At which biaxial strain in the (0001) plane does the volume per atom of B5As2P3 (R3m) reach 12.82 Å³, within 0.03 Å³? Calculations with PBEsol in VASP 6.6.1 answer this. Calculations are available only at the following settings: 0, +1, +2 and +3 %.

The search begins at 0 %, where the result is 12.37 Å³. The value so far is too low. Since stretching a crystal usually gives it more volume, the next setting should lie on the side this indicates, so we try +1 %. It gives 12.59 Å³. A straight line through the last two runs reaches the target at about +2.0 %. The nearest available setting is +2 %, which gives 12.81 Å³. This meets the target. At +2 % the value is 12.81 Å³, and the search took three runs.